At which biaxial strain in the (100) plane does the minimum direct gap of Si10GeSn (Cm) come to 0.83 eV, within a tolerance of 0.01 eV? This is established through calculations with PBE using Quantum ESPRESSO 7.5. Only the settings -3, -2, -1 and 0 % are accessible to calculation.

The starting point is -2 %, which gives 0.78 eV.

As the value is too low and the direction of change is not yet known, a second run at -1 % is performed, with a result of 0.83 eV.

This agrees with the target within the tolerance, so no further calculation is required.